**Crystals of space group P1 that contain sulfur screened for a target effective electron mass**

Among 12 crystals of space group P1 that contain sulfur, one is sought with an effective electron mass of 0.999 mₑ, within 0.030 mₑ. Since each effective electron mass must be calculated with r2SCAN+D3(BJ) in VASP 6.6.1, the candidates are taken one by one.

The band gap of each candidate is known from earlier calculations and is listed in the following table.

```
candidate       band gap (eV)
ZrSn3Se3S5               0.75
P8Se11S                  2.01
Bi3Sb3Te3Se4S2           0.82
BiSb5Te3Se4S2            0.73
GeSn3Se4S4               1.86
SiSbTe2S                 0.87
H2SO3                    5.86
Se5S                     1.30
Si2Sb2TeS5               1.09
In4SeS3                  1.53
Ge3SnSe4S4               1.82
In4Se3S                  1.41
```

In earlier results for crystals of space group P1 that contain sulfur, the band gap and the effective electron mass mostly rise together: a larger band gap goes with a larger effective electron mass. This is used to select the next candidate.

1. The search opens with SiSbTe2S. Its effective electron mass is 0.199 mₑ.
2. The value is below the target, which points to a larger band gap. Accordingly, P8Se11S (band gap 2.01 eV) is calculated and gives 0.986 mₑ.

This crystal is therefore the one that was sought, and the search ends here.